Locating the biaxial strain in the (0001) plane at which Hf2Ti2CrC5 (R-3m) attains a given strain normal to the plane

For Hf2Ti2CrC5 (R-3m), the biaxial strain in the (0001) plane is sought at which the strain normal to the plane equals 1.3 % to within 0.1 %. The calculations employ PBEsol and were run in VASP. The available settings are limited to -2, -1, +1 and +2 %, and calculations at intermediate values are not possible.

The initial run was made at +1 % and produced -0.6 %. The value obtained so far is too low. Since a crystal that is stretched in a plane usually gets thinner across it, the next run was made at -1 %, which gives 0.6 %.

A linear estimate from the last two results places the target at about -2.2 %. The run was made at -2 %, the closest setting available, and yielded 1.3 %. This value agrees with the target of 1.3 % within the tolerance, and the search ends here.